We want to find the biaxial strain in the (0001) plane at which BaAlGeH (P3m1) has an in-plane stress of 2.6 GPa, give or take 0.3 GPa. To do so, we run calculations with PBEsol in VASP. Only the following settings can be computed: -2, -1, +1 and +2 %.

At −1 %, the starting point, the result is −1.4 GPa. With the current result too low, physics offers a clear hint: more stretching needs more tensile stress. Following that hint, the search moves to +2 %, which gives 2.6 GPa. This is close enough to the target of 2.6 GPa, so the search stops after two runs.